Using PBEsol in SIESTA 5.4.2, we searched for the biaxial strain in the (001) plane that brings the Fermi velocity of GaCo (CsCl type) to 3.546 ×10⁵ m/s, with a tolerance of 0.070 ×10⁵ m/s. The set of settings we were able to run comprises -4.5, -3, -1.5 and 0 % and nothing else.

The search opened with a run at 0 %, which gave 2.622 ×10⁵ m/s. Since the first result was too low and had come from a setting at the edge of the range, every remaining candidate lay on a single side of it. The search moved to −1.5 %, and this run gave 2.988 ×10⁵ m/s. Since the previous step moved the right way without reaching the target, the next run was placed further on, at −3 %, giving 3.521 ×10⁵ m/s. Since this is within the tolerance, the search was complete.